### GeSe (Pnma): adjusting the strain along [010] under uniaxial stress to reach a given band gap

Using VASP and TM, we look for the strain along [010] under uniaxial stress at which the calculated band gap of GeSe (Pnma) equals 0.965 eV, allowing a deviation of 0.005 eV. Before these calculations, all structures were relaxed with a different method, r2SCAN+rVV10. For this task, the runs have been set up at -1, -0.5, 0, +0.5 and +1 % and at no other settings.

The first calculation, at 0 %, yields 0.913 eV. The value lies below the target. Since one run does not show the direction, we try +1 % next, which gives 0.967 eV. That is close enough to the target of 0.965 eV, and the search stops after two runs.